To see where the volume per atom of ThCr2Ge2 (I4/mmm) comes to 17.19 Å³ within 0.06 Å³, I varied the pressure and calculated each case with MACE-MPA-0 in MACE 0.3.16. Any run I do has to be at one of 0, 2.5, 5 and 7.5 GPa, as no other settings are possible.

I started at 0 GPa and got 18.35 Å³. The value so far was too high. Since pressure lowers the volume per atom, I knew which side to go to, and the next run at 5 GPa gave 17.56 Å³. The last two runs, joined by a straight line, point to about 7.3 GPa. I went with 7.5 GPa, the closest I could do, which gave 17.21 Å³. This is close enough to 17.19 Å³, and the search ended with that run.